Using MEAM in LAMMPS, we calculate the Young's modulus of 11 crystals that contain iron one after another until one reaches 207 GPa within 3 GPa.

The following table gives the volume per atom of each candidate as obtained in earlier calculations.

```
candidate,volume per atom (Å³)
Mn2FeCo3Ni6 (Pmm2),11.26
Fe3Ni5 (Pmm2),11.37
FeCo3Ni (R3m),11.19
Fe4Ni (C2/m),11.66
Mn2Fe3Co3 (Pmma),11.49
FePd (WC type),13.65
Fe4CoNi3 (P4mm),11.45
FeCo2Ni2 (I4/mmm),11.22
MnFeCoNi (P2/m),11.49
MnFe2Co2Ni7 (P-4m2),11.26
FeCo (CsCl type),11.68
```

For crystals that contain iron, earlier results link a larger volume per atom to a lower Young's modulus in most cases, which directs the search.

A first calculation for FeCo2Ni2 gives 226 GPa.

Being above the target, this points to a crystal with a larger volume per atom, and Fe4Ni, at 11.66 Å³, yields 193 GPa.

The value falls short of the target, and we choose Fe3Ni5, whose volume per atom is smaller at 11.37 Å³. It gives 193 GPa.

This is too low, so we turn to a crystal with a smaller volume per atom: Mn2FeCo3Ni6, with 11.26 Å³, gives 206 GPa.

This crystal meets the requirement, and no further candidates need checking.